## The in-plane stress of Zn4CdSe5 (I-4m2) as a function of the biaxial strain in the (001) plane

At which biaxial strain in the (001) plane does the in-plane stress of Zn4CdSe5 (I-4m2) come to -1.1 GPa, within 0.2 GPa? This question is answered here with Stillinger-Weber calculations in LAMMPS. Only the settings -2.4, -1.2, +1.2 and +2.4 % were available for the runs.

I started with a run at +1.2 %, which gives 1.2 GPa. Physics gives a clear hint here: more stretching needs more tensile stress. With the value too high, the next setting to try was -1.2 %, and it produced -1.2 GPa.

Since this result lies within the tolerance, the search was complete after two runs. Interpolation between the runs places exactly -1.1 GPa at roughly -1.10 %.